Screening films that contain magnesium for a target electron affinity

We search 12 films that contain magnesium for a crystal with an electron affinity of 1.8 eV, accepting deviations up to 0.1 eV. Each candidate is calculated separately with r2SCAN+rVV10 in the unnamed code.

Earlier calculations provide the band gap for every candidate, and these values are collected in the table below.

```
candidate,crystal structure,film,band gap (eV)
MgZn2Te3(11-20),P3m1,4.4 Å,3.00
MgO(001),rock salt,12.6 Å,4.24
MgCdS2(11-20),P3m1,8.1 Å,2.98
MgZnO2(11-20),R3m,8.1 Å,2.26
MgCN2(11-20),P6_3/mmc,8.1 Å,3.56
MgZnTe2(110),I-42d,6.7 Å,2.28
Mg2AlAgS4(100),I-42m,11.3 Å,1.99
MgNiO3(0001),R-3,4.5 Å,1.85
Mg2ZnO3(010),Immm,4.3 Å,2.89
Mg2ZnHgO4(010),Amm2,15.9 Å,0.73
NaMgF3(001),Pnma,10.7 Å,6.82
BaMg2As2(11-20),P-3m1,13.4 Å,1.69
```

In earlier results for films that contain magnesium, those with a larger band gap have mostly shown a smaller electron affinity, and the selection of candidates relies on this.

The search starts with MgNiO3(0001), whose electron affinity is calculated to be 2.8 eV.

Because the last result is too high, we move to MgZn2Te3(11-20), whose band gap of 3.00 eV is larger. The calculation yields 2.8 eV.

To bring the value down toward the target, a crystal with a larger band gap is chosen next: MgO(001), at 4.24 eV, which gives 1.2 eV.

The straight line through the last two results hits the target near 3.77 eV in band gap. Of the crystals left, MgCN2(11-20) is nearest, with 3.56 eV. It comes out at 1.8 eV.

That agrees with the target of 1.8 eV closely enough, so this is the crystal in question, and the search stops.